Calculations with PET-OMat-S+D3(BJ) in UPET are used to find, among 11 crystals that contain magnesium, one whose volume per atom equals 26.7 Å³ within 0.3 Å³. One candidate is calculated at a time. The mean atomic mass of each candidate is already known and is listed below.

| candidate | mean atomic mass (u) |
|---|---|
| MgB2Cl8 (P-3m1) | 29.96 |
| Mg3ZnTe4 (P-43m) | 81.09 |
| Mg3ZnTeSe3 (P1) | 62.85 |
| Mg2AsCl (R3m) | 39.75 |
| Mg2ZnAl3Sb3Te3 (Cm) | 78.58 |
| Mg3CdSeS3 (Amm2) | 45.06 |
| MgBr2 (CdI2 type) | 61.37 |
| MgZn3O4 (I-42m) | 35.56 |
| MgZnTe2 (P3m1) | 86.22 |
| MgZn2Cd2Te5 (R3m) | 101.79 |
| Mg3HgSeS3 (Pm) | 56.08 |

The choice of candidate is guided by earlier results for crystals that contain magnesium: where the mean atomic mass is higher, the volume per atom is mostly larger as well. The first calculation, for Mg2ZnAl3Sb3Te3, yields 30.2 Å³. The value is above the target. Next comes a crystal with a lower mean atomic mass: Mg3ZnTeSe3, at 62.85 u. Its result is 26.6 Å³. The result is close enough to 26.7 Å³, so this is the crystal that was looked for. The search took two runs.